At what biaxial strain in the (010) plane does the net spin moment per atom of Mn5FeSn2 (Amm2) come to 2.30 μB, within a tolerance of 0.01 μB? This is settled by calculations at the r2SCAN level in the unnamed plane-wave code. All structures had been relaxed beforehand at the PBE level. Calculations are, however, available only at -1.2, 0, +1.2 and +2.4 %, so the answer must be drawn from these settings alone.

A first calculation at 0 % produces 2.19 μB.
As the value is below the target and the direction is not yet known, a second point is taken at +1.2 %, giving 2.24 μB.
A linear estimate from the last two points places the target near +2.6 %, so the next run is at +2.4 %, the closest setting available. It gives 2.30 μB.
With the target met to within the tolerance, nothing further is required.